Searching films with (10-10) faces for a wanted surface energy

Here we ask which of 9 films with (10-10) faces comes within 0.060 J/m² of a surface energy of 1.038 J/m². Calculations with PBEsol in the unnamed plane-wave code are run for one candidate after another.

Earlier calculations provide the mean nearest-neighbour distance of every candidate, as listed here.

| candidate | crystal structure | film | mean nearest-neighbour distance (Å) |
|---|---|---|---|
| W2Mo(10-10) | CdI2 type | 7.7 Å | 2.57 |
| GeSn2C(10-10) | P6_3mc | 16.9 Å | 2.31 |
| GaN(10-10) | wurtzite | 13.8 Å | 1.90 |
| Cs3K2AgSb2(10-10) | R-3m | 8.9 Å | 3.20 |
| RbFeCl3(10-10) | P6_3/mmc | 12.2 Å | 2.61 |
| Zn2Ag(10-10) | P6_3/mmc | 13.1 Å | 2.57 |
| ZrSiC2(10-10) | P6_3mc | 8.6 Å | 1.92 |
| LuS(10-10) | NiAs type | 9.4 Å | 2.65 |
| NbMoAs2(10-10) | P-3m1 | 8.6 Å | 2.49 |

Earlier results for films with (10-10) faces show that those with a larger mean nearest-neighbour distance mostly have a lower surface energy. We use this to guide the choice among the candidates.

We begin with W2Mo(10-10), which gives 3.795 J/m².

Too high. The next candidate should have a larger mean nearest-neighbour distance, so we pick Cs3K2AgSb2(10-10), with 3.20 Å, and get 0.355 J/m².

That is too low, so next we take a crystal with a smaller mean nearest-neighbour distance: LuS(10-10), whose mean nearest-neighbour distance is 2.65 Å. It gives 1.009 J/m².

This is the crystal we were looking for.